Going through crystals that contain oxygen to match a band gap

The goal is to find, among 13 crystals that contain oxygen, one with a band gap of 0.87 eV to within 0.10 eV. We compute the band gap candidate by candidate, using AM05 in SIESTA. One thing to keep in mind is that the structures were relaxed beforehand with a different method, HSE06. What we have to start with is the mean atomic mass of each one:

```
candidate  structure  mean atomic mass (u)
ScVO4       I4_1/amd                 26.65
LaZnPO        P4/nmm                 62.82
SnO2            Pa-3                 50.24
ZrSnO4          Pmm2                 45.66
AlAgO2      P6_3/mmc                 41.71
ZrSnO4          Pmmm                 45.66
CaMoO4        I4_1/a                 33.34
Na2CO3      P6_3/mcm                 17.66
La2MnCdO6        R-3                 54.12
K2CO3       P6_3/mcm                 23.03
GaCuO2          R-3m                 41.32
ZrSnO4        I4_1md                 45.66
Au2MoO4       spinel                 79.13
```

Going by earlier results for crystals that contain oxygen, those whose mean atomic mass is higher mostly have a band gap that is smaller. That steers the next pick.

We start with AlAgO2, whose band gap comes out as 1.53 eV. That is too high, so a crystal with a higher mean atomic mass comes next: SnO2, with a mean atomic mass of 50.24 u. It gives 0.80 eV. So this is the crystal we were looking for.